The target is a linear thermal expansion coefficient at 300 K of 36.4 ×10⁻⁶/K, with a tolerance of 1.0 ×10⁻⁶/K, among 13 crystals of space group P6_3/mmc. Each candidate is calculated in turn with PBEsol in Quantum ESPRESSO.

Each candidate's bulk modulus comes from earlier calculations and is shown in the following table.

| candidate | bulk modulus (GPa) |
|---|---|
| GaCuO2 | 170.4 |
| NaNbS2 | 83.0 |
| Cu | 173.7 |
| Na3As | 23.5 |
| KNbS2 | 79.0 |
| InCuO2 | 137.6 |
| Ag | 120.8 |
| ScAgO2 | 137.8 |
| BaO | 62.9 |
| AlCuO2 | 183.9 |
| BaNa2 | 9.0 |
| LiNbS2 | 88.0 |
| NaNbSe2 | 67.9 |

The choice of candidates follows a pattern seen in earlier results for crystals of space group P6_3/mmc: a higher bulk modulus mostly comes with a smaller linear thermal expansion coefficient at 300 K.

A first calculation for InCuO2 yields a linear thermal expansion coefficient at 300 K of 3.8 ×10⁻⁶/K.

With the result too low, BaNa2 follows, having a lower bulk modulus of 9.0 GPa. It gives 36.4 ×10⁻⁶/K.

This crystal is the one that was looked for, found after two runs.